Selection by minimum direct gap among crystals of space group P6_3mc

Of 10 crystals of space group P6_3mc, the one whose minimum direct gap equals 1.1 eV to within 0.1 eV is to be identified. Calculations are done singly, with TPSS using Quantum ESPRESSO 7.5. Prior to these calculations, all structures had been relaxed using r2SCAN.

The following table gives the known mean atomic mass of each candidate.

```
candidate,mean atomic mass (u)
HfSiC2,58
Ba3BPO7,47
CuCSN,30
SiC,20
ZnHgS2,83
ZnS,49
CdS,72
MgCd2S3,58
Ba3AlPO7,48
ZrSiC2,36
```

Among crystals of space group P6_3mc, a higher mean atomic mass has in earlier results mostly gone with a smaller minimum direct gap, and the selection is made accordingly. First, ZnS was calculated, giving 2.4 eV. Too high. Following the rule of thumb, HfSiC2 was chosen next for its higher mean atomic mass of 58 u, and it gave 1.1 eV. The result matches the target of 1.1 eV, so this is the crystal that was looked for. The search took two runs.